We want to find the thickness of a film with (010) faces at which NaAgH2F4 (C2/m) has a band gap of 3.2 eV, to within 0.1 eV, using PBEsol calculations in CP2K 2026.2. Calculations are available only at the following settings: 3.5, 5.3, 7 and 8.8 Å.

A first calculation at 5.3 Å yields 2.7 eV. The value is too low, and the direction to move is not yet known, so a second run follows at 3.5 Å. It yields 3.2 eV. At 3.5 Å we obtain 3.2 eV, which meets the target. The search needed two runs.